This memo describes a search for the biaxial strain in the (0001) plane at which Ga2O3 (R-3c) has a band gap of 3.849 eV, with a tolerance of 0.050 eV. The calculations use r2SCAN in GPAW 26.7.0. The crystal structures used here had previously been relaxed with PBEsol. Calculations are available only at the following settings: -3, -1.5, 0, +1.5 and +3 %.

The starting point is +3 %. The result there is 2.799 eV. With the first run at the limit of the range giving too low a value, the remaining settings all lie on one side of it. Of these, 0 % is taken next. The result is 3.426 eV. A linear estimate from the last two runs places the target near −2.0 %. The run is therefore made at −1.5 %, the closest available setting, and gives 3.651 eV. Using a linear estimate from the last two runs, the target lies at about −2.8 %. The nearest available setting, −3 %, gives 3.830 eV. The result is close enough to the target, and the search stops after four runs.